# The hunt for a set effective electron mass among crystals that contain silicon

Calculations with PBE in SIESTA 5.4.2 are made one candidate at a time, to find which of 13 crystals that contain silicon has an effective electron mass of 1.846 mₑ, within 0.060 mₑ. The atoms sit where a prior relaxation with PBEsol placed them. Previous calculations supply the band gap for all of the candidates, collected here.

```
candidate   structure  band gap (eV)
YTaSi2O8        I-4m2           3.42
ZnSiO3           Imm2           2.69
SnSiO4             P2           2.15
Si7Ge             R3m           0.54
HfSiGeN4           Pm           2.21
Si7GeC8          P3m1           1.96
LuTaSi2O8       I-4m2           3.51
Hf2Si3GeN8         Cm           1.75
HfSi2GeO8          Pm           1.84
ZrHfSi2O8        Amm2           2.76
Si5CN8            I-4           2.20
Sc2SiGeO7          Cm           4.45
SiGeO4          I-4m2           3.29
```

Among crystals that contain silicon, a larger band gap has mostly gone together with a larger effective electron mass in earlier results, and that pattern guides the search. A calculation for Hf2Si3GeN8 opens the search and yields 0.357 mₑ. Since the value is below the target, LuTaSi2O8 follows, its band gap of 3.51 eV being larger. It returns 1.832 mₑ. This crystal fits, and the search ends here.